# Searching films with (100) faces that contain aluminium for a chosen work function

Using r2SCAN in VASP, we will calculate the work function of 12 films with (100) faces that contain aluminium one by one until we find one at 4.363 eV, allowing a deviation of 0.050 eV.

Before we start, let's look at the mean nearest-neighbour distance of each candidate, as found in earlier calculations.

```
candidate      crystal structure    film  mean nearest-neighbour distance (Å)
AlNi(100)                   C2/m  16.0 Å                               2.4276
Nb3Al8(100)                 C2/m   9.2 Å                               2.6830
Sc2AlSi2(100)             P4/mbm  19.6 Å                               2.5499
MgAlB4(100)                 Immm   6.1 Å                               1.8937
Al2Cu(100)                I4/mcm  12.0 Å                               2.4869
Al5Ag(100)                  C2/m   7.0 Å                               2.8264
AlCu3(100)                  Pmmn   8.3 Å                               2.5301
NbAl3(100)                I4/mmm   7.6 Å                               2.6864
SrAl4(100)                I4/mmm   6.6 Å                               2.8161
TiAl(100)                 P4/nmm   9.8 Å                               2.7303
Sr2AlPd2(100)               Fdd2   5.1 Å                               2.7003
Al4RuMo(100)                Cmmm   6.8 Å                               2.5991
```

Among films with (100) faces that contain aluminium, those with a larger mean nearest-neighbour distance have mostly shown a smaller work function in earlier results. That rule guides the choice here. As a first try, Sr2AlPd2(100) gives 2.782 eV. That falls short, so the next candidate is MgAlB4(100), with a smaller mean nearest-neighbour distance of 1.8937 Å. Its result is 4.660 eV. Because the result is too high, we choose AlNi(100), whose mean nearest-neighbour distance of 2.4276 Å is larger. Its result is 4.524 eV. The value lies above the target. A crystal with a larger mean nearest-neighbour distance is therefore next: AlCu3(100), whose mean nearest-neighbour distance is 2.5301 Å. It gives 4.877 eV. The result for AlCu3(100) moved away from the target, against the rule of thumb. So mean nearest-neighbour distance is not all that counts, and the search continues. Because the result is too high, we choose NbAl3(100), whose mean nearest-neighbour distance of 2.6864 Å is larger. Its result is 4.369 eV. That value is close enough to the target of 4.363 eV, and this crystal is the one the search was after. It took five runs.